We set out to find which biaxial strain in the (0001) plane gives Si4SnC5 (P3m1) a volume per atom of 11.52 Å³, within 0.02 Å³, by calculating with GFN1-xTB in tblite. The calculations can only be run at a fixed set of settings, however: -0.75, 0, +0.75 and +1.5 %.

We begin at 0 %, which yields 11.66 Å³.

So far the value is too high. Since stretching a crystal usually gives it more volume, the next setting to try is -0.75 %, which gives 11.51 Å³.

That is within the tolerance, so the search stops here.